Calculations with CP2K at the PBE+D3 level are used to find the strain along [001] under uniaxial stress at which Cd2Sb2O7 (Fd-3m) has a band gap of 0.29 eV ± 0.01 eV. Structure relaxation was carried out with PBEsol prior to the calculations reported here. The permitted settings are 0, +1, +2 and +3 %. No other values can be requested.

At 0 %, the first calculation yields 0.38 eV.

+2 % is run second. The first run used an extreme setting and gave too high a value, which leaves only settings on one side. The value for +2 % is 0.29 eV.

This value meets the target within the tolerance, and the search is finished after two runs.